Finding the pressure that gives AlNi (CsCl type) a chosen density

The task is to find the pressure at which the density of AlNi (CsCl type) reaches 6.345 g/cm³, within 0.007 g/cm³. We answer this with LDA calculations in GPAW. Runs are limited to 0, 1.5, 3 and 4.5 GPa, and no other setting can be chosen.

Our first setting is 0 GPa. The result is 6.251 g/cm³. The current value is too low. Since pressure raises the density, the next setting has to lie on the side that corrects this, which is 1.5 GPa. It gives 6.300 g/cm³.

A straight line through the last two runs reaches the target at about 2.9 GPa. The nearest setting available is 3 GPa, which gives 6.348 g/cm³. The result is within the tolerance, which ends the search.